**Target volume per atom in crystals that contain boron: candidate search**

Among 8 crystals that contain boron, one with a volume per atom of 20.5 Å³ ± 0.8 Å³ is sought. Each candidate is calculated in turn, using SevenNet-l3i5+D3(BJ) in SevenNet. The mean atomic mass of each candidate is already known:

| candidate | structure | mean atomic mass (u) |
|---|---|---|
| GaCu2BSe4 | I-4 | 65 |
| Mg2B2O5 | P-1 | 17 |
| BP | zinc blende | 21 |
| Ba3B2As4 | P2_12_12_1 | 81 |
| ZnB2I8 | P-3m1 | 100 |
| AlB2N3 | P6_3/mmc | 15 |
| KBe2BO3F2 | R-3c | 17 |
| AlCu2BSe4 | I-4 | 60 |

Among crystals that contain boron, a higher mean atomic mass mostly goes with a larger volume per atom, according to earlier results. The search uses this. Starting with Mg2B2O5, the calculation gives 9.6 Å³. The value is too low. AlCu2BSe4, with a higher mean atomic mass of 60 u, comes next and gives 19.0 Å³. A straight line through the last two results puts the target at a mean atomic mass of about 67 u. Nearest among those left: GaCu2BSe4 (65 u), giving 19.1 Å³. Below target. Ba3B2As4, whose mean atomic mass is higher at 81 u, gives 30.6 Å³. In total, four runs were made. The wanted mean atomic mass was expected between 65 u and 81 u, judging by the results and the rule that directed the search. The untried candidates all lie outside this range. The closest result belongs to GaCu2BSe4: 19.1 Å³.